# Ca2NbSnO6 (I4/m): finding the pressure that gives a chosen lattice parameter c

We seek the pressure at which the lattice parameter c of Ca2NbSnO6 (I4/m) comes to 8.0599 Å, within 0.0060 Å. Each run is a calculation with PBEsol in VASP 6.6.1. The settings open to calculation are 0, 2.5, 5 and 7.5 GPa.

Starting at 0 GPa, we obtain 8.1567 Å.

At this stage the value is too high. Because pressure usually shortens the lattice parameters, the search moves to 2.5 GPa. The result is 8.0951 Å.

A linear estimate from the last two runs puts the target near 3.9 GPa. We run at 5 GPa, the closest available setting, and obtain 8.0625 Å.

This meets the target of 8.0599 Å within the tolerance. The search stops after three runs.

The complete sequence of runs is given in the table that follows. Each row corresponds to one run, in chronological order.

| pressure (GPa) | c (Å) |
|---|---|
| 0 | 8.1567 |
| 2.5 | 8.0951 |
| 5 | 8.0625 |